We look among 11 crystals that contain indium for one whose density is 7.2 g/cm³, to within 0.1 g/cm³. Each candidate is calculated separately with PBEsol in GPAW 26.7.0. Known beforehand, the mean atomic mass of the candidates:

| candidate | structure | mean atomic mass (u) |
|---|---|---|
| GaIn3Se4 | I-42m | 91.3 |
| YSc3InN5 | Cm | 40.9 |
| InCu2AuSn2 | I4mm | 112.7 |
| ScInSi2O7 | C2 | 29.8 |
| GaInBiP | R3m | 106.1 |
| ZnAlInTe2S2 | C2 | 75.2 |
| ZrTiInC | P-6m2 | 66.5 |
| AlGa2In2As5 | P1 | 77.1 |
| InSe | CsCl type | 96.9 |
| AlInSbP | P3m1 | 73.6 |
| AlInB2O6 | R-3 | 25.9 |

For crystals that contain indium, earlier results point one way: a higher mean atomic mass mostly comes with a higher density. The choice of candidate follows this. First candidate: ZnAlInTe2S2. Its density comes out at 4.7 g/cm³. Below target. Next is InCu2AuSn2, with a higher mean atomic mass of 112.7 u. Result: 9.8 g/cm³. A straight line through the last two results puts the target at a mean atomic mass of about 93.6 u. Of the candidates left, GaIn3Se4 comes nearest, at 91.3 u, and gives 6.0 g/cm³. Linear estimate from the last two results: a mean atomic mass of about 98.1 u. The closest remaining candidate is InSe (96.9 u). Result: 7.2 g/cm³. This crystal meets the condition, and the search ends here.